# Share of Si replaced by Ge as a means of setting the volume per atom of Mg2Si (antifluorite)

At which share of Si replaced by Ge does the volume per atom of Mg2Si (antifluorite) come to 21.49 Å³, within 0.02 Å³? This question is addressed by r2SCAN calculations performed with VASP. No settings other than 0, 25, 50, 75 and 100 % were included in the calculations.

Starting at 50 %, we obtain 21.29 Å³. This falls short of the target, and a single run does not indicate the direction of change, so a second run is performed at 25 %, giving 21.20 Å³. The last step went the wrong way, so 75 %, on the other side, is tried next, returning 21.38 Å³. Moving further in the same direction, to 100 %, is required, as the last step did not go far enough. The result is 21.48 Å³. Agreement with 21.49 Å³ is thus achieved within the tolerance, concluding the search after four runs.

The table below collects every run reported here, in the sequence in which it was performed.

```
share replaced (%)  volume per atom (Å³)
50                                 21.29
25                                 21.20
75                                 21.38
100                                21.48
```